The task in this exercise is to find the strain along [111] under uniaxial stress that brings the minimum direct gap of BAs (zinc blende) to 2.5 eV, to within 0.1 eV, using LDA as implemented in SIESTA. Before these calculations, all structures were relaxed with a different method, PBEsol. Calculations are available only at the following settings: 0, +1.5, +3 and +4.5 %.

The first run, at +1.5 %, gives 3.1 eV. So far the value is above the target. A second point at +4.5 % gives 2.5 eV. Here the result meets the target within the tolerance, and the search is complete after two runs.